The search concerns 10 crystals of space group I4/mmm that contain platinum, and the goal is a density of states near the Fermi level of 1.145 states/eV per atom, within 0.060 states/eV per atom. With PBE in Quantum ESPRESSO, the candidates are calculated one at a time. The table that follows lists the mean nearest-neighbour distance of each candidate, taken from earlier calculations.

| candidate | mean nearest-neighbour distance (Å) |
|---|---|
| MnAl4Pt | 2.54 |
| PtRu4 | 2.64 |
| CoPt2Si6 | 2.42 |
| Pd3Pt5 | 2.79 |
| Ni3Pt2 | 2.53 |
| VPt3 | 2.75 |
| Pd2Pt | 2.79 |
| Cu3Pt2 | 2.57 |
| Pt4Ru | 2.73 |
| Cu2Pt | 2.55 |

For crystals of space group I4/mmm that contain platinum, earlier results link a larger mean nearest-neighbour distance to a higher density of states near the Fermi level in most cases. The choice of the next candidate follows this rule. For Cu3Pt2, the first candidate, the calculation gives 0.626 states/eV per atom. Since the value falls short of the target, the search moves to PtRu4, whose mean nearest-neighbour distance of 2.64 Å is larger. Its result is 0.976 states/eV per atom. Below the target as it is, this result calls for a crystal with a larger mean nearest-neighbour distance. The choice falls on Pt4Ru, with 2.73 Å, which gives 1.249 states/eV per atom. In this case the search yields no crystal that meets the requirement. According to the calculations and the rule that directed the choice of candidates, the mean nearest-neighbour distance sought lies between 2.64 Å and 2.73 Å. None of the untried crystals has a value there. The closest of the results, 1.249 states/eV per atom, was obtained for Pt4Ru in the course of three runs.